Calculations with r2SCAN+D3(BJ) in VASP 6.6.1 seek the pressure at which the lattice parameter b of AlBN2 (Pmm2) equals 6.690 Å, within 0.050 Å. The possible settings are 0, 1.5, 3 and 4.5 GPa. Values between them were not calculated.

The first run is made at 0 GPa. The result is 6.813 Å.

The result so far was too high. Since pressure usually shortens the lattice parameters, the next run used 1.5 GPa. It gave 6.550 Å. Neither 0 GPa nor 1.5 GPa gives a result within the tolerance, although the target of 6.690 Å lies between them. They are neighbouring settings. The closer value, 6.813 Å, belongs to 0 GPa. A straight line between the two results reaches the target at about 0.7 GPa.